For BaS (rock salt), which biaxial strain in the (110) plane gives a volume per atom of 31.549 Å³, within 0.050 Å³? We answer this with calculations in Quantum ESPRESSO, using PBEsol. Only the settings -2.4, -1.6, -0.8 and 0 % are available for calculation.

A first calculation at 0 % yields 31.873 Å³.
The value so far is too high. Since stretching a crystal usually gives it more volume, the next setting to try is -1.6 %, which gives 31.240 Å³.
A straight line through the last two runs reaches the target at about -0.82 %. The nearest available setting is -0.8 %, which gives 31.555 Å³.
The result falls within the tolerance, so no further runs are needed. In all, three runs were made.